Finding the biaxial strain in the (0001) plane that gives GaIn3AsP3 (R3m) a chosen minimum direct gap

The minimum direct gap of GaIn3AsP3 (R3m) is to be brought to 0.89 eV, within 0.01 eV, by a suitable choice of biaxial strain in the (0001) plane. The calculations use LAK in VASP 6.6.1. Before these calculations, the structures were relaxed with PBEsol. For this question the available settings are -2, -1, 0, +1 and +2 %. No other values can be computed.

Starting at +1 %, the calculation gives 0.83 eV. This is too low. With only one run, the direction is not yet known, so a second run is made at 0 %. It gives 0.90 eV. This is close enough to the target to fall within the tolerance, and the search finishes with two runs. Interpolated between the runs, the setting that gives exactly 0.89 eV is close to +0.14 %.